### Progress report: searching crystals that contain caesium for a given minimum direct gap

Among 9 crystals that contain caesium, I am looking for one with a minimum direct gap of 6.7 eV, within 0.2 eV. I calculate the minimum direct gap one candidate at a time with TASK in GPAW. All structures were relaxed beforehand with r2SCAN, and I kept them fixed for the calculations reported here. Here is the mean atomic mass of every candidate, known in advance.

| candidate | structure | mean atomic mass (u) |
|---|---|---|
| CsPbI3 | Cmcm | 144 |
| Cs2Mg2SbP | P4mm | 78 |
| CsYHgSe3 | Cmcm | 110 |
| Cs3Sb | P6_3/mmc | 130 |
| Cs2NaYCl6 | Fm-3m | 59 |
| Cs3LuBr6 | Fm-3m | 105 |
| Cs2NaYF6 | Fm-3m | 49 |
| Cs2NaYBr6 | Fm-3m | 86 |
| Cs3TeF | Pm-3m | 109 |

For crystals that contain caesium, the minimum direct gap is mostly smaller where the mean atomic mass is higher, according to earlier results. This guided my choice.

The first calculation, for Cs3TeF, gives 4.2 eV. The value is below the target. I therefore chose Cs2Mg2SbP, with its lower mean atomic mass of 78 u, and got 2.5 eV. Against the rule of thumb, Cs2Mg2SbP took the result further from the target. The mean atomic mass is clearly not the only factor, and the search goes on. Since the result is too low, I moved to Cs2NaYF6, whose mean atomic mass is lower at 49 u. The result is 10.2 eV. From a linear estimate over the last two runs, the mean atomic mass should be about 62 u. The closest remaining candidate is Cs2NaYCl6 at 59 u, which gives 6.7 eV. This crystal meets the target of 6.7 eV, and I stopped the search here.